Out of 9 crystals that contain yttrium, the aim was to find one with a Fermi velocity of 4.53 ×10⁵ m/s, allowing 0.20 ×10⁵ m/s. Candidates were calculated one after another with r2SCAN in the unnamed code.

Each candidate's volume per atom had been calculated earlier. The values were as follows.

| candidate | volume per atom (Å³) |
|---|---|
| YHF (half-Heusler) | 13.07 |
| GdYGe2 (Amm2) | 23.07 |
| Y2CN (R-3m) | 15.59 |
| LaY (P3m1) | 35.17 |
| YZrN2 (R-3m) | 13.15 |
| Li3Y (Fm-3m) | 23.65 |
| YB2 (I4/mmm) | 15.83 |
| Y2ZnPt (P4/mmm) | 21.88 |
| YHfN2 (R-3m) | 12.88 |

For crystals that contain yttrium, earlier results indicated that a larger volume per atom mostly went with a lower Fermi velocity. We used this to choose among the candidates.

Starting with Y2ZnPt, we found a Fermi velocity of 5.15 ×10⁵ m/s.

Being too high, the result led to the choice of Li3Y, a crystal with a larger volume per atom of 23.65 Å³, which yielded 3.19 ×10⁵ m/s.

According to a straight line through the two latest points, the target corresponded to a volume per atom near 22.44 Å³. We chose GdYGe2, whose volume per atom of 23.07 Å³ came closest, and obtained 4.47 ×10⁵ m/s.

The result was within the tolerance of the target, which identified this crystal as the one sought.